Our goal here is a mean nearest-neighbour distance of 3.03 Å for SnPbCl4 (R-3m), within 0.01 Å. We vary the biaxial strain in the (11-20) plane and calculate each setting with MACE-MPA-0 in MACE 0.3.16. Here the calculations cover -3.6, -2.4, -1.2 and 0 % and no other settings.

We start at −3.6 % and get 2.94 Å. Right now we are too low. Here the physics helps: stretching a crystal usually moves its atoms apart. That points us to −1.2 %, which gives 3.00 Å.

If we draw a straight line through the last two points, it reaches the target near 0.0 %. We run the closest available setting, 0 %, and get 3.03 Å. This one lands close enough to 3.03 Å, inside the tolerance, and the search ends.